# Matching a set mean nearest-neighbour distance among crystals that contain tellurium

The task is to find, among 9 crystals that contain tellurium, one whose mean nearest-neighbour distance is 2.6289 Å within 0.0300 Å. Calculations use PBE in GPAW, one crystal at a time.

Each candidate's mean atomic mass is known beforehand, as listed below.

| candidate | structure | mean atomic mass (u) |
|---|---|---|
| Fe4TeS7 | R3 | 47.95 |
| Cd3Te2S | P-3m1 | 104.08 |
| ZrTe | NiAs type | 109.41 |
| Cd6TeS5 | P3m1 | 80.20 |
| Zn3TeSe2 | P-3m1 | 80.28 |
| BaCaMgTeO6 | F-43m | 42.53 |
| Sn3TeS2 | P-3m1 | 91.31 |
| PdTe | NiAs type | 117.01 |
| Cd3TeSe2 | P-3m1 | 103.80 |

Earlier results show a pattern for crystals that contain tellurium. Those with a higher mean atomic mass mostly also have a larger mean nearest-neighbour distance, which guides the next pick. First: Sn3TeS2, with a mean nearest-neighbour distance of 2.9742 Å. Too high, so next is Fe4TeS7, with its lower mean atomic mass (47.95 u). It comes out at 2.2683 Å. Joining the last two results by a straight line points to a mean atomic mass of about 70.10 u. Among the rest, Cd6TeS5, at 80.20 u, is closest. Its result is 2.5839 Å. A straight line through the last two results puts the target at a mean atomic mass of about 84.80 u. Of those left, Zn3TeSe2 comes nearest (80.28 u) and gives 2.7105 Å. No match found. The expected mean atomic mass runs from 80.20 u to 80.28 u, based on the results so far and the search rule. No untried candidate lies in this interval. The nearest result was that of Cd6TeS5, at 2.5839 Å.